Using VASP and PBEsol, the minimum optical phonon frequency of 16 crystals of space group P-3m1 is calculated candidate by candidate until one reaches 191.0 cm⁻¹ within 6.0 cm⁻¹. For each candidate, the bulk modulus from earlier calculations is listed here.

```
candidate	bulk modulus (GPa)
VWC2	345.52
In2CuAg	76.46
Sr3SeO2	70.16
KTlBr2	17.80
ScIn2Cu3O6	138.80
Al2GaInO6	204.97
Mg2SnS3	72.08
Li2CuBr3	37.30
Be2CdN2	186.81
FeCo2Si6	193.40
Li2ZrN2	140.61
HfTi2C3	258.44
Ti3Al2Mo	146.28
BaAg2S2	62.18
SrCa2As2	39.46
ZnNiSn2	87.52
```

Here we rely on earlier results for crystals of space group P-3m1, in which a higher bulk modulus mostly goes together with a higher minimum optical phonon frequency.

To start, we take In2CuAg, which gives 102.3 cm⁻¹.

Too low, then. Next is Al2GaInO6, whose bulk modulus of 204.97 GPa is higher, and it yields 97.8 cm⁻¹.

Here the rule of thumb fails: Al2GaInO6 lies further from the target, so more than bulk modulus matters. The search proceeds. To bring the value up, the next candidate has a higher bulk modulus: VWC2 (345.52 GPa). It returns 193.3 cm⁻¹.

That result matches the target of 191.0 cm⁻¹, and the search stops after three runs.